We want to find the strain along [1-100] under uniaxial stress at which Zn8Se3S5 (P3m1) has a volume per atom of 21.11 Å³, give or take 0.01 Å³. To find it, we run Stillinger-Weber calculations in LAMMPS. The available settings are limited to -2, -1, 0, +1 and +2 %.

At 0 %, the first calculation yields 20.96 Å³. Our current value is too low, and stretching a crystal usually gives it more volume. The search therefore moves to +1 %, which gives 21.04 Å³. A linear estimate from the last two runs points to about +1.9 %. The nearest setting we can use is +2 %, and it gives 21.11 Å³. That is within the tolerance, so the search ends here.